We want a crystal among 9 crystals that contain bismuth whose effective electron mass is 0.70 mₑ to within 0.01 mₑ. Each candidate is calculated separately with r2SCAN+D3(BJ) in VASP 6.6.1. All structures were taken from an earlier relaxation with PBE+D3(BJ). Each candidate's band gap is already available from earlier calculations, as shown here.

| candidate | band gap (eV) |
|---|---|
| BiSbTeSe2 (R3m) | 0.568 |
| Bi2S3 (Pnma) | 1.464 |
| Bi2Sb4Te3Se6 (C2/m) | 0.506 |
| Bi2Se3 (R-3m) | 0.403 |
| BiSbSe2S (R3m) | 0.533 |
| Bi4Te3Se3 (P2/m) | 0.415 |
| BiTeCl (P6_3mc) | 1.485 |
| InBiSe3 (C2/m) | 0.630 |
| BiSbI6 (R-3) | 2.348 |

Earlier results for crystals that contain bismuth show that those with a larger band gap mostly have a larger effective electron mass. This guides the choice.

1. The search starts with InBiSe3, which yields 0.29 mₑ.
2. Since the value falls short of the target, we pick BiSbI6, with a larger band gap of 2.348 eV. Its result is 0.70 mₑ.

This crystal is the one that was looked for, so the search ends after two runs.